# Search over biaxial strain in the (0001) plane for a set mean nearest-neighbour distance of BP (P-6m2)

The question is which biaxial strain in the (0001) plane brings the mean nearest-neighbour distance of BP (P-6m2) to 1.820 Å, within 0.004 Å. Calculations with LDA in GPAW answer it. Runs are possible only at -2, -1, 0, +1 and +2 %.

At 0 %, the first result is 1.837 Å. So far the result is too high. Since stretching a crystal usually moves its atoms apart, the next setting is -2 %. It gave 1.800 Å.

Fitting a straight line to the last two points puts the target at about -0.9 %. The run at -1 %, the nearest option, gives 1.819 Å. The result lies within the tolerance. No further runs are needed.

All runs appear below in the order in which they were made.

<table>
<tr><th>strain (%)</th><th>mean nearest-neighbour distance (Å)</th></tr>
<tr><td>0</td><td>1.837</td></tr>
<tr><td>-2</td><td>1.800</td></tr>
<tr><td>-1</td><td>1.819</td></tr>
</table>